At what pressure does ZnGeO2 (C2/m) reach a lattice parameter a of 4.4064 Å, to within 0.0040 Å? Calculations with rev-vdW-DF2 in VASP can settle this. The settings available are 0, 1.5, 3, 4.5 and 6 GPa. No other values can be run.

I started at 0 GPa, which gives 4.4259 Å. At this point the result is too high. The physics helps here: pressure usually shortens the lattice parameters. So 1.5 GPa is the sensible next step, and it returns 4.4045 Å. That is within the tolerance, so the search stops here.